# Volume per atom of Ge13Sn (Cm) as a function of biaxial strain in the (010) plane

For Ge13Sn (Cm), we look for the biaxial strain in the (010) plane that gives a volume per atom of 24.234 Å³ within 0.040 Å³. The volume per atom is calculated with SevenNet-l3i5, using SevenNet. The available settings are -3, -2, -1 and 0 %. Values between them cannot be run.

Starting at 0 %, the calculation gives 24.493 Å³. The next run uses -1 % and gives 24.233 Å³. This choice follows from two facts: the value so far is too high, and stretching a crystal usually gives it more volume. The result meets the target of 24.234 Å³ within the tolerance. The search stops here.